### Matching a target shear modulus among crystals that contain iodine

Which of 10 crystals that contain iodine has a shear modulus of 12.5 GPa, within 0.3 GPa? The shear modulus is calculated with PBEsol in GPAW, one candidate at a time.

Here is the mean nearest-neighbour distance for each candidate, taken from earlier calculations.

```
candidate                  mean nearest-neighbour distance (Å)
CsPbI3 (cubic perovskite)                                3.377
CsBaI3 (cubic perovskite)                                3.597
CsSnI2Cl (Pmmm)                                          3.160
Cs2PtI6 (Fm-3m)                                          2.976
KI (rock salt)                                           3.496
InTlI2 (P4/mmm)                                          3.558
Ag2PbAsI (P3m1)                                          2.718
In2IBr (Amm2)                                            3.078
Cd2PI (R3m)                                              2.585
Co2IN (P-4m2)                                            2.022
```

For crystals that contain iodine, earlier data suggest the mean nearest-neighbour distance and the shear modulus mostly move in opposite directions: a larger mean nearest-neighbour distance usually means a lower shear modulus. This steers the search.

The first candidate is Cd2PI, with a shear modulus of 8.9 GPa. That is too low, so a crystal with a smaller mean nearest-neighbour distance is next: Co2IN, whose mean nearest-neighbour distance is 2.022 Å. It gives 12.5 GPa. That matches 12.5 GPa closely enough, so this crystal is the one.